The question here is which of 11 crystals that contain nitrogen has a density of 7.77 g/cm³, within 0.20 g/cm³. We calculate the density one candidate at a time with PBEsol in VASP 6.6.1. For every candidate we already know the mean atomic mass, listed below.

```
candidate,structure,mean atomic mass (u)
Ta2V2CrN5,P3m1,58.58
YScGa2N4,P4mm,41.17
LuAl2CNO,R-3m,45.16
ZrNbN2,P4/mmm,53.04
Zr3Hf2TiN4,Cm,73.45
ZrHf2TiN4,Cm,69.01
Al2GaInN4,Amm2,36.82
Sc2Al2InN5,C2/m,32.87
Y2Al3InN6,C2/m,38.13
Ta2Nb2CrN5,C2/m,66.97
AlGaIn2N4,P3m1,47.80
```

Among crystals that contain nitrogen, earlier results show that a higher mean atomic mass mostly comes with a higher density. This guides which candidate we try next. We begin with Zr3Hf2TiN4. The calculation gives 9.03 g/cm³. The result exceeds the target. The next choice, Ta2Nb2CrN5, has a lower mean atomic mass of 66.97 u and gives 10.92 g/cm³. Ta2Nb2CrN5 doesn't follow the rule of thumb, since its result lies further from the target. So there is more to it than the mean atomic mass. Because the last result is too high, AlGaIn2N4 is chosen next for its lower mean atomic mass, 47.80 u. It yields 6.03 g/cm³. A straight line through the last two results puts the target at a mean atomic mass of about 54.62 u. Of the crystals left, ZrNbN2 comes closest with 53.04 u, and it gives 7.91 g/cm³. This is the one, so we stop the search here.